### Which biaxial strain in the (11-20) plane brings the volume per atom of Co3Ni2Si10 (R-3m) to a set value

The question is which biaxial strain in the (11-20) plane gives Co3Ni2Si10 (R-3m) a volume per atom of 11.96 Å³, to within 0.03 Å³, and it is answered by LDA calculations in VASP. Here the available settings are -4.5, -3, -1.5 and 0 %, and results exist for no others.

The first run, at 0 %, gives 12.42 Å³. We know that stretching a crystal usually gives it more volume. With the value so far too high, this tells us to continue with −1.5 %, and that run yields 12.19 Å³. Taking the last two runs as points on a straight line puts the target at roughly −3.0 %. Running at −3 %, as near to that as the settings allow, gives 11.96 Å³. With this result inside the tolerance, the search is finished.